### Which biaxial strain in the (0001) plane gives the target density of states near the Fermi level in Ti3Co3SiGe2 (P-6)

Which biaxial strain in the (0001) plane gives Ti3Co3SiGe2 (P-6) a density of states near the Fermi level of 0.709 states/eV per atom, within 0.008 states/eV per atom? This is found by calculation, with PBEsol in VASP 6.6.1. Runs are possible only at -2, -1, 0, +1 and +2 %.

The first run, at 0 %, gives 0.776 states/eV per atom. Too high. The direction is not yet known, so a second run is made at -2 %. It gives 0.687 states/eV per atom. The target lies between the results at -2 % and 0 %, so the next run is at -1 %. It gives 0.726 states/eV per atom. The results for -2 % and -1 % lie on either side of 0.709 states/eV per atom. These are adjacent settings, so there is nothing left to try, and neither is within the tolerance. Of the two, -1 % comes closer with 0.726 states/eV per atom. Interpolating linearly gives about -1.4 % for the target.